Which of 10 crystals of three elements reaches a density of 4.1 g/cm³, within 0.3 g/cm³? rev-vdW-DF2 calculations in CP2K test one candidate at a time.

Already known for all candidates is the mean atomic mass:

```
candidate     structure  mean atomic mass (u)
Al6Se5S              Cm                 49.07
Ti3WTe8            Imm2                112.35
NaSbF6            Fm-3m                 32.34
Si3Ge5Sn2         I-4m2                 68.48
Ta2W2Mo            Fmm2                165.11
NaSrSb            P-62m                 77.46
LuNiBi     half-Heusler                147.55
Sn2PN              R-3m                 70.60
ZrSn2S6           P-3m1                 57.89
LuPd2Sn         Heusler                126.63
```

Earlier results for crystals of three elements show that a higher mean atomic mass mostly goes with a higher density, which guides the choice. First up is Ta2W2Mo, at 16.6 g/cm³. The result is too high. Next comes Al6Se5S, whose mean atomic mass is lower (49.07 u). It gives 3.3 g/cm³. From the last two results, a straight line points to a mean atomic mass near 56.05 u. ZrSn2S6 is nearest among those left, with 57.89 u, and gives 4.2 g/cm³. That matches the target of 4.1 g/cm³, so this is the crystal sought, found after three runs.